Screening of crystals that contain molybdenum for a target minimum direct gap

Among 12 crystals that contain molybdenum, a crystal with a minimum direct gap of 1.44 eV within 0.02 eV is sought. The candidates are calculated one after another with r2SCAN in GPAW 26.7.0. Prior to these calculations, the structures were relaxed with PBE+D3(BJ). Known values of the mean atomic mass for the candidates are collected in the following table.

| candidate | structure | mean atomic mass (u) |
|---|---|---|
| MoTeS | P6_3mc | 85 |
| MoS2 | P6_3/mmc | 53 |
| Mo2Te2SeS | P3m1 | 93 |
| WMo3Se2S6 | Pm | 68 |
| W2MoSeS5 | Cm | 78 |
| MoSnS4 | P-6m2 | 57 |
| MoTeS | Cm | 85 |
| W2Mo2Se5S3 | P3m1 | 88 |
| WMoS4 | P-6m2 | 68 |
| MoSeS | Cm | 69 |
| W3MoTe2Se6 | Pmm2 | 115 |
| W2Mo2SeS7 | P3m1 | 72 |

Among crystals that contain molybdenum, a higher mean atomic mass has been found in earlier results to go mostly with a smaller minimum direct gap, and the selection was guided accordingly.

The first crystal examined is Mo2Te2SeS, and its minimum direct gap is 1.14 eV.

This result is too low, so a crystal with a lower mean atomic mass is taken next: W2Mo2SeS7, with a mean atomic mass of 72 u. It gives 1.13 eV.

For W2Mo2SeS7, the result departs from the target rather than approaching it, which shows that the mean atomic mass does not fully determine the outcome. The search proceeds. To raise the result, a crystal with a lower mean atomic mass is selected: MoS2 (53 u). Its calculation yields 1.81 eV.

The value is too high, and MoSeS, having a higher mean atomic mass of 69 u, is therefore examined. It gives 1.27 eV.

The value is too low, and WMo3Se2S6, having a lower mean atomic mass of 68 u, is therefore examined. It gives 1.46 eV.

This crystal is therefore the one that was sought, and the search was concluded after five runs.